At which strain along [001] under uniaxial stress does the maximum zone-centre phonon frequency without LO shift of HfN (rock salt) reach 365.2 cm⁻¹, within 3.0 cm⁻¹? To answer this, calculations with SevenNet-0 in SevenNet 0.13.0 are run at several settings. A run is possible at each of -3, -2, -1 and 0 %, and these are the only settings we can use.

Starting at 0 %, we obtain 345.6 cm⁻¹. An extreme setting was used for the first run, and the value it produced is too low. This leaves settings on one side only, and the natural next step is -2 %. That run gives 383.1 cm⁻¹. The linear estimate based on the two most recent runs is about -1.0 %. Since -1 % is the nearest setting available, we calculate there and find 363.9 cm⁻¹. With this result inside the tolerance, the search stops, having taken three runs in total.